Locating the strain along [100] under uniaxial stress at which SrCaZrTiO6 (I-4) attains a prescribed density

For SrCaZrTiO6 (I-4), the aim is to find the strain along [100] under uniaxial stress at which the density comes to 5.026 g/cm³ within 0.005 g/cm³. Calculations with LDA, carried out in the unnamed plane-wave code, settle the matter. Runs are possible at no settings other than -2, -1, 0, +1 and +2 %, so the question can be answered only to within the spacing of this set.

We begin at +2 %, where the calculation gives 4.979 g/cm³. It is known that stretching a crystal usually lowers its density. With the current value too low, this fixes the side on which the search must continue, and the run with +1 % returned 5.004 g/cm³.

A linear estimate from the last two results places the target at about +0.1 %, so the next run is made at 0 %, the closest setting available, and gives 5.029 g/cm³. That meets the target. The setting sought is 0 %, with a result of 5.029 g/cm³, found in three runs.